We want the in-plane stress of Ti5CN4 (R-3m) to be −4.44 GPa, within 0.80 GPa, and vary the biaxial strain in the (0001) plane to get there. The calculations use GFN1-xTB in tblite 0.8.0. Only the following settings can be run: -2, -1, +1 and +2 %.

Run 1 is at −2 %. It gives −8.89 GPa. So far the result is too low. From physics we know that more stretching needs more tensile stress. Following that, the next run is at +1 %, which gives 4.02 GPa. Drawing a straight line through the last two points puts the target near −1.0 %. We run at −1 %, the closest setting, and get −4.27 GPa. With this, the target −4.44 GPa is met within the tolerance. The search is complete.